Search among crystals that contain cadmium for a prescribed band gap

Calculations with WC in GPAW were performed for one candidate at a time, to identify which of 13 crystals that contain cadmium has a band gap of 1.5 eV within 0.1 eV.

Each candidate is listed below with its mean atomic mass, which was available before the search.

\begin{tabular}{lr}
\hline
candidate & mean atomic mass (u) \\
\hline
CdZnS2 (P6\_3mc) & 60 \\
ZnCdSeS (P3m1) & 72 \\
ZnGa4CdO8 (F-43m) & 42 \\
Cd2SeS (R-3m) & 84 \\
Ga2CdSe4 (P-42m) & 81 \\
Cd2Hg2SeS3 (P3m1) & 100 \\
CdPbSe2 (P-4m2) & 119 \\
ZnCd2F6 (P-3m1) & 45 \\
GaInCdSiAs4 (I-4) & 78 \\
Mg2ZnCdO4 (P4/mmm) & 36 \\
CdZnS2 (P3m1) & 60 \\
Cd2Rh (P4/mmm) & 109 \\
Zn3CdS4 (P3m1) & 55 \\
\hline
\end{tabular}

For crystals that contain cadmium, earlier results indicate that the band gap tends to be smaller when the mean atomic mass is higher. This was used to select the next candidate.

The calculation for CdPbSe2, taken first, yields 0.6 eV. The value lies below the target. Cd2SeS, whose mean atomic mass is lower at 84 u, was calculated next and gives 0.0 eV. Cd2SeS moved the result away from the target. The mean atomic mass thus does not fully govern the outcome, and the search was continued. Since the value falls short of the target, ZnGa4CdO8 was taken next because of its lower mean atomic mass of 42 u. The result is 1.9 eV. Connecting the last two results by a straight line gives a mean atomic mass of about 51 u for the target. The next candidate, Zn3CdS4 (55 u), gives 1.5 eV. This crystal meets the criterion, and the search stops here.